Selecting one of the crystals of space group P6/mmm by its volume per atom

Which of 13 crystals of space group P6/mmm has a volume per atom of 23.24 Å³, within 0.70 Å³? To answer this, I calculated the volume per atom of one candidate after another with PBE+D3(BJ) in VASP.

The mean atomic mass of each candidate is already known and is listed in the following table.

| candidate | mean atomic mass (u) |
|---|---|
| B | 10.81 |
| SrC8 | 20.41 |
| TlPt | 199.73 |
| ZrB2 | 37.61 |
| LiSe6 | 68.68 |
| TiB4 | 18.22 |
| LiB8 | 10.38 |
| HfB2 | 66.70 |
| TaN | 97.48 |
| P2CO3 | 20.33 |
| Mg | 24.30 |
| NaP6 | 29.83 |
| TiB2 | 23.16 |

Earlier results for crystals of space group P6/mmm show that those with a higher mean atomic mass mostly have a larger volume per atom. I used this to guide the choice of the next candidate.

For the first candidate, HfB2, the calculation gives 9.71 Å³. To raise the result, I turned to TlPt, which has a higher mean atomic mass of 199.73 u. Its result is 23.47 Å³. TlPt meets the target with 23.47 Å³, after two runs.